At which thickness of a film with (110) faces does the electron affinity of AlN (zinc blende) come to 2.63 eV within 0.03 eV? This was determined from a series of HSE06@PBE calculations performed with GPAW 26.7.0. All calculations used structures that had been relaxed beforehand with r2SCAN. Runs are available at 4.7, 6.2, 7.8 and 9.3 Å and at no other settings.

We began at 4.7 Å, which yields 3.19 eV.
Since the first run was made at an extreme setting and the value obtained was too high, the remaining settings all lie on one side. Of these, 6.2 Å is the next, and it gives 2.86 eV.
The change is in the correct direction but too small. A run at 7.8 Å, further along, gives 2.75 eV.
As the value moved towards the target without reaching it, we went on to 9.3 Å, where the result is 2.65 eV.
With the target of 2.63 eV now matched within the tolerance, the search ends after four runs.